Which of 10 crystals that contain silver has a mean nearest-neighbour distance of 2.625 Å, within 0.010 Å? We calculate the mean nearest-neighbour distance for one candidate at a time, with PBEsol in VASP 6.6.1.

Known mean atomic masses of the candidates:

| candidate | mean atomic mass (u) |
|---|---|
| Fe5Ni4AgPt2 (Pmm2) | 84.34 |
| ZnCdCu2Ag2 (Imm2) | 86.77 |
| AlCu2Ag (Pm) | 65.49 |
| In3Ag3Bi2 (Pm) | 135.75 |
| CuAg5Sn6 (P-3m1) | 109.60 |
| LiAgCO3 (Cc) | 29.14 |
| ZrAlAg (Imma) | 75.36 |
| Al2CuAg (P-6m2) | 56.34 |
| LiLaAg4Ge4 (P4mm) | 86.78 |
| Co2Cu2Ag (C2/m) | 70.57 |

Among crystals that contain silver, a higher mean atomic mass has mostly gone with a larger mean nearest-neighbour distance in earlier results, and the choice follows this.

Co2Cu2Ag comes first and gives 2.494 Å. The value falls short, so we choose a higher mean atomic mass. Fe5Ni4AgPt2, with 84.34 u, gives 2.549 Å. The last two results, joined by a straight line, point to a mean atomic mass near 103.37 u. Among those left, CuAg5Sn6 at 109.60 u is closest, and it gives 2.744 Å. A linear estimate from the last two results places the target near a mean atomic mass of 94.18 u. The closest remaining candidate is LiLaAg4Ge4, at 86.78 u, which gives 2.678 Å. This is too high, so next is a crystal with a lower mean atomic mass: ZnCdCu2Ag2, with 86.77 u. It gives 2.604 Å. The search has ended without a match. The results so far and the search rule put the wanted mean atomic mass between 86.77 u and 86.78 u, but no untried candidate falls in that range. The closest result came from ZnCdCu2Ag2, with 2.604 Å.